## Finding the wanted minimum optical phonon frequency among crystals of three elements

The task is to find, among 10 crystals of three elements, one whose minimum optical phonon frequency is 147 cm⁻¹, within 3 cm⁻¹. I calculate candidates one by one with PET-OMat-S+D3(BJ) in UPET 0.3.1.

Here is the volume per atom for each candidate, as known from earlier calculations.

| candidate | structure | volume per atom (Å³) |
|---|---|---|
| Ga3As2N | I-4m2 | 18.5 |
| TaIrS4 | Pmn2_1 | 18.6 |
| Ca2SbI | P3m1 | 37.6 |
| GaIn2Sb3 | P3m1 | 33.0 |
| Ge3Sn3N8 | Imm2 | 11.7 |
| ScNbSi2 | Pmn2_1 | 16.0 |
| MgCdI4 | C2/m | 34.7 |
| LaLuO3 | P-6m2 | 19.7 |
| Al5Sb3Te3 | Pmm2 | 30.2 |
| CsZnP | P-6m2 | 27.9 |

Among crystals of three elements, a larger volume per atom mostly goes with a lower minimum optical phonon frequency, according to earlier results. That guides which candidate I try.

First comes Ca2SbI. Its minimum optical phonon frequency is 50 cm⁻¹.

Too low, so I move to a smaller volume per atom. ScNbSi2 has 16.0 Å³ and comes out at 148 cm⁻¹.

This meets the target 147 cm⁻¹ within the tolerance, and the search ends with this crystal.